At what biaxial strain in the (001) plane does the volume per atom of Ta2O5 (Cmmm) come to 14.30 Å³, within a tolerance of 0.03 Å³? Calculations with PBE in the unnamed plane-wave code are used to find out. For this question the available runs cover 0, +0.75, +1.5 and +2.25 % only.

The first run, at 0 %, gives 14.10 Å³.
Given that stretching a crystal usually gives it more volume, a result that is too low calls for a move toward +0.75 %. The run there gives 14.30 Å³.
This result lies within the tolerance, and the search ends.